Finding the share of B replaced by Al that gives BN (single layer) a wanted lattice parameter a

The aim is to find the share of B replaced by Al at which BN (single layer) has a lattice parameter a of 2.4947 Å, to within 0.0200 Å. Runs are made with r2SCAN in VASP 6.6.1. Only the following settings can be run: 0, 25, 50 and 75 %.

At 25 % the result is 2.6679 Å.

That is higher than wanted, but from one run the direction is unclear. A run at 75 % gives 2.9599 Å.

Wrong direction. A run at 0 %, on the opposite side, gives 2.5018 Å.

That is close enough to the target 2.4947 Å, and the search ends after three runs.